Here we search for the biaxial strain in the (001) plane that brings the volume per atom of HfC (rock salt) to 12.152 Å³ within 0.020 Å³, using PBE in CP2K 2026.2. Our choice is restricted to -2.4, -1.6, -0.8 and 0 %, because these are the only settings at which a run can be done.

We begin with 0 %, which gives 12.481 Å³. The current value is too high, and since stretching a crystal usually gives it more volume, we choose −0.8 % for the next run. It yields 12.323 Å³. Fitting a straight line through the last two results gives about −1.67 %. The next run is at −1.6 %, as close as we can get, and it gives 12.166 Å³. With this, we are within the tolerance of the target, and no further runs are needed.